I ask at which pressure the c-axis Drude plasma energy of LaCu2 (P6/mmm) reaches 4.39 eV, within 0.02 eV, and answer it with PBEsol calculations in the unnamed code. I can only run calculations at the following settings: 0, 2.5, 5, 7.5 and 10 GPa.

At 0 GPa the result is 4.29 eV.

The first run used a setting at one end of the available range, and its result was too low. Only the settings on one side of it are left, so I run 5 GPa next. It gives 4.51 eV.

The linear estimate through the last two points is 2.3 GPa. Taking the nearest available setting, 2.5 GPa, I obtain 4.40 eV.

This result lies close enough to 4.39 eV, and the search ends after three runs.